# Finding a crystal with a given density of states near the Fermi level among crystals that contain titanium

Task: among 12 crystals that contain titanium, find one with a density of states near the Fermi level of 1.5 states/eV per atom, within 0.1 states/eV per atom. Each candidate is calculated in turn with PBEsol in Quantum ESPRESSO.

Earlier calculations give the volume per atom of each candidate. The table lists them.

| candidate | volume per atom (Å³) |
|---|---|
| ZrHfTiN3 (I4mm) | 10.96 |
| TiFeSb (half-Heusler) | 16.88 |
| TiMnSb (P6_3/mmc) | 15.93 |
| TiTa (I4_1/amd) | 17.04 |
| TiTa (R-3m) | 17.47 |
| ZrTi3N4 (Pm-3m) | 10.03 |
| TiPdSi (P-62m) | 14.51 |
| Ti2MoN3 (P-3m1) | 9.45 |
| ZrTiVC2 (R3m) | 12.22 |
| TiAlN2 (I-42d) | 11.22 |
| Ti2Mo2CN (Imm2) | 12.21 |
| TiNbCu2 (P2/m) | 14.03 |

The rule for crystals that contain titanium is simple. A larger volume per atom mostly comes with a higher density of states near the Fermi level. So volume per atom guides the search.

1. The calculation for TiFeSb comes first. It gives a density of states near the Fermi level of 1.1 states/eV per atom.
2. The value is too low. A larger volume per atom should help, so we try TiTa (R-3m) (17.47 Å³). It gives 1.5 states/eV per atom.

This crystal fits. The search stops here.